## Search for a target minimum direct gap among crystals that contain cadmium

I go through 8 crystals that contain cadmium one by one, calculating the minimum direct gap with PBEsol in Quantum ESPRESSO 7.5, until one is within 0.1 eV of 3.1 eV. Earlier calculations give the following formation energy for the candidates:

| candidate | structure | formation energy (eV/atom) |
|---|---|---|
| Mg2ZnCdO4 | R-3m | −1.97 |
| K2CdCl2F2 | I4/mmm | −2.00 |
| NaLaZn2Cd2P4 | Pm | −0.51 |
| Cd5Te3Se2 | R3m | −0.43 |
| Cd5Hg2S7 | R3m | −0.50 |
| Mg2Zn2CdS5 | R3m | −1.00 |
| Cd4TeS3 | P-4m2 | −0.54 |
| Be4CdSe2S3 | R3m | −0.81 |

My choice follows earlier results for crystals that contain cadmium, in which a higher formation energy mostly came with a smaller minimum direct gap.

First candidate: NaLaZn2Cd2P4. Its minimum direct gap comes out as 0.7 eV.

Since the value is too low, I pick Mg2ZnCdO4, whose formation energy is lower at −1.97 eV/atom. Result: 1.8 eV.

That is below the target. I move to a lower formation energy and take K2CdCl2F2 (−2.00 eV/atom), which gives 4.4 eV.

Stopping the search. The rule I followed, together with the results so far, points to a formation energy between −2.00 eV/atom and −1.97 eV/atom for the crystal I am after. I have no untried candidate in that window. Of everything I computed, Mg2ZnCdO4 came closest, at 1.8 eV.